Task: find the biaxial strain in the (001) plane at which the minimum optical phonon frequency of C (diamond) reaches 1255.6 cm⁻¹, within 4.0 cm⁻¹. Each run calculates the minimum optical phonon frequency with PBEsol in ABINIT. Calculations can be run at -2, -1, +1 and +2 % and at no other settings.

At -2 %, the first calculation gives 1340.5 cm⁻¹.

Result of the first run, at the edge of the range: too high. The search therefore moves to the only side left and runs +1 %, obtaining 1279.1 cm⁻¹.

Drawing a straight line through the last two runs puts the target at about +2.1 %. The run at +2 %, nearest to it, gives 1253.3 cm⁻¹.

The tolerance is met, which completes the search after three runs.